**Hunting for a particular band gap among crystals that contain lead**

Calculations with PBE in CP2K, made one candidate at a time, are used to find which of 12 crystals that contain lead reaches a band gap of 4.42 eV, within 0.20 eV. For each candidate, the formation energy has already been calculated. Those values are as follows.

| candidate | formation energy (eV/atom) |
|---|---|
| SrHgPbSe3 (P-6) | -0.533 |
| HfGePbO6 (P2) | -1.698 |
| Pb2SeS (Cm) | -0.526 |
| Nb4ZnPbC2 (P-6m2) | -0.329 |
| MgPb2F6 (P-3m1) | -2.641 |
| Rb4PbCl6 (R-3c) | -1.791 |
| Sr2ZrPbO6 (I4/m) | -2.481 |
| SnPb4Te2Se3 (R3m) | -0.466 |
| Ca2TiPbO6 (I4/m) | -2.342 |
| Ge2SnPb (R3m) | 0.142 |
| Ti4ZnPbC2 (P-6m2) | -0.593 |
| CaZrSi2Pb2 (Imm2) | -0.053 |

For crystals that contain lead, past results indicate that the formation energy and the band gap tend to move in opposite directions. A higher formation energy therefore points to a smaller band gap, which informs the next choice. Beginning with CaZrSi2Pb2, we obtain a band gap of 0.00 eV. The result falls short, pointing to a crystal with a lower formation energy. We take MgPb2F6, at -2.641 eV/atom, and obtain 4.48 eV. This is the crystal being sought, so the search ends here.